The task is to determine at which pressure the lattice parameter c of InN (wurtzite) comes to 5.64 Å within 0.01 Å. Each run is an r2SCAN+D3(BJ) calculation in VASP. The setting cannot be varied freely here, because results can be obtained at 0, 5, 10, 15 and 20 GPa and at no other values.

Starting at 0 GPa, we find 5.71 Å. So far the value is too high. Since pressure usually shortens the lattice parameters, the next setting should lie on the side that corrects this, and we therefore try 10 GPa, which gives 5.58 Å. From a linear estimate through the last two runs, the target should lie near 5.4 GPa. The closest setting on offer is 5 GPa, which gives 5.64 Å. This is within the tolerance of the target, so the search ends here.